The question here: at what pressure does the lattice parameter a of Mg5ZnO6 (Cmmm) reach 4.2027 Å, within 0.0030 Å? We answer it with PBEsol calculations in VASP 6.6.1. Keep in mind that the runs are limited to 0, 2.5, 5 and 7.5 GPa.

At 5 GPa, the first result is 4.1815 Å. The current value is too low. From physics, pressure usually shortens the lattice parameters, so the search moves on to 0 GPa. The result is 4.2215 Å.

Drawing a straight line through the last two results, we expect the target at about 2.3 GPa. At 2.5 GPa, the nearest setting we can use, the result is 4.2008 Å. This is within the tolerance, and no further runs are needed.

For reference, every run from this section is collected in the following table, from first to last.

| pressure (GPa) | a (Å) |
|---|---|
| 5 | 4.1815 |
| 0 | 4.2215 |
| 2.5 | 4.2008 |